# Finding the pressure that gives LaLuMgO4 (Aem2) a wanted lattice parameter c

I ask at which pressure the lattice parameter c of LaLuMgO4 (Aem2) reaches 11.70 Å, within 0.01 Å, and answer it with SevenNet-l3i5+D3(BJ) calculations in SevenNet 0.13.0. I can only run calculations at the following settings: 0, 2, 4 and 6 GPa.

Beginning with 2 GPa, I get 11.80 Å. With the value too high at this point, I use the fact that pressure usually shortens the lattice parameters. Accordingly I run 6 GPa next, which gives 11.70 Å. The result 11.70 Å at 6 GPa lies close enough to 11.70 Å, and I stop here, having made two runs.